# Screening crystals that contain indium for a target elastic constant C11

The search covers 13 crystals that contain indium and stops at one whose elastic constant C11 is 91 GPa, within 10 GPa. Calculations use PBE in VASP 6.6.1, one candidate per run. The table below collects the formation energy of all candidates, as obtained in earlier calculations.

| candidate | structure | formation energy (eV/atom) |
|---|---|---|
| In3Sb2P | I-4m2 | -0.120 |
| ScAlIn2N4 | P-42m | -0.654 |
| Al2Ga3InN6 | P-4m2 | -0.644 |
| Al2GaInO6 | R3 | -2.314 |
| In4AsP3 | P-43m | -0.232 |
| AlInS3 | P6_3/mmc | -0.715 |
| SrLi3InTe4 | P-43m | -0.763 |
| In2AsP | P-4m2 | -0.229 |
| ScInN2 | R-3m | -0.767 |
| GaIn3Sb4 | P-43m | -0.122 |
| InAlSb2 | P3m1 | -0.120 |
| AlGaIn2O6 | R3 | -1.945 |
| GaInSb2 | P3m1 | -0.108 |

Among crystals that contain indium, a higher formation energy mostly goes with a lower elastic constant C11, according to earlier results. This guides the choice of candidates.

The first run, for In3Sb2P, yields an elastic constant C11 of 76 GPa. With the value too low, In4AsP3 follows, with a lower formation energy of -0.232 eV/atom. It yields 83 GPa. With this value inside the tolerance, the crystal is the one sought, and the workflow finishes after two runs.